Search of crystals that contain molybdenum for a wanted Debye temperature

Among 12 crystals that contain molybdenum, one with a Debye temperature of 758.9 K, within 10.0 K, was to be found. Candidates were calculated one at a time with r2SCAN in the unnamed code. For each candidate the volume per atom was known beforehand from earlier calculations, as shown in the following table.

\begin{tabular}{lr}
\hline
candidate & volume per atom (Å³) \\
\hline
NbAlMoC (P-6m2) & 13.892 \\
TaWMo2 (F-43m) & 16.192 \\
Ta3MoC2 (P3m1) & 13.462 \\
Ti3Al2Mo3 (R32) & 15.691 \\
MoP2 (C2/m) & 14.640 \\
TaWMoP3 (P3m1) & 14.856 \\
Cs2NaMoF6 (Fm-3m) & 17.236 \\
MoB (I4\_1/amd) & 10.291 \\
Mo3Si (Pm-3n) & 14.571 \\
Mo2N (P-31m) & 12.189 \\
WMoC (Pmn2\_1) & 12.411 \\
Nb2Mo (P-3m1) & 17.091 \\
\hline
\end{tabular}

The candidates were chosen with the help of earlier results for crystals that contain molybdenum, in which a larger volume per atom mostly goes together with a lower Debye temperature.

A value of 517.1 K was obtained for WMoC, the first candidate. To bring the result up, MoB was taken next, as its volume per atom of 10.291 Å³ is smaller. It gave 764.4 K. This agrees with the target of 758.9 K within the tolerance, and the search was concluded with this crystal. In total, two runs were made.